For InCu2Ag (F-43m), the pressure is varied until the Fermi velocity comes to 12.624 ×10⁵ m/s, within 0.020 ×10⁵ m/s. The calculations use PBE in VASP. Runs are possible at 0, 2, 4, 6 and 8 GPa only.

A first calculation at 8 GPa yields 12.951 ×10⁵ m/s.

The value from the first run, taken at a range limit, exceeds the target. The search continues on the one open side with 4 GPa, which gives 12.807 ×10⁵ m/s.

A straight line through the last two runs reaches the target at about −1.1 GPa. The nearest available setting is 0 GPa, which gives 12.618 ×10⁵ m/s.

This is within the tolerance, and the search ends after three runs.